Using VASP 6.6.1 with HSE06, minimum direct gap is calculated candidate by candidate to find which of 12 crystals that contain magnesium reaches 3.68 eV within 0.10 eV. Prior to these calculations, the geometries were relaxed using PBE. For every candidate, mean atomic mass is known in advance:

```json
[
  {"candidate": "Mg2ZnO3 (Immm)", "mean atomic mass (u)": 27.00},
  {"candidate": "Y2MgSe4 (spinel)", "mean atomic mass (u)": 74.00},
  {"candidate": "MgPbO2 (P4/nmm)", "mean atomic mass (u)": 65.88},
  {"candidate": "CaMgAsBr (Pmm2)", "mean atomic mass (u)": 54.80},
  {"candidate": "MgSn2PbO6 (R3)", "mean atomic mass (u)": 56.49},
  {"candidate": "MgHfO3 (R3m)", "mean atomic mass (u)": 50.16},
  {"candidate": "Mg3ZnO4 (Pm-3m)", "mean atomic mass (u)": 25.29},
  {"candidate": "Mg2PBr (P3m1)", "mean atomic mass (u)": 39.87},
  {"candidate": "Mg4TeSe3 (R3m)", "mean atomic mass (u)": 57.72},
  {"candidate": "Mg2TeS (P3m1)", "mean atomic mass (u)": 52.07},
  {"candidate": "MgZn3Cd2O6 (P3m1)", "mean atomic mass (u)": 45.10},
  {"candidate": "MgZnO2 (Cmmm)", "mean atomic mass (u)": 30.42}
]
```

Guided by earlier results for crystals that contain magnesium, in which a higher mean atomic mass mostly accompanies a smaller minimum direct gap, the search picks candidates accordingly.

1. We begin with Mg2PBr, obtaining 2.63 eV.
2. Next is Mg2ZnO3, whose mean atomic mass of 27.00 u is lower. Its result is 4.99 eV.
3. Next comes MgZnO2, whose mean atomic mass of 30.42 u is closest to the linear estimate of 34.14 u. Its result is 3.65 eV.

This crystal is the one sought, and the search ends after three runs.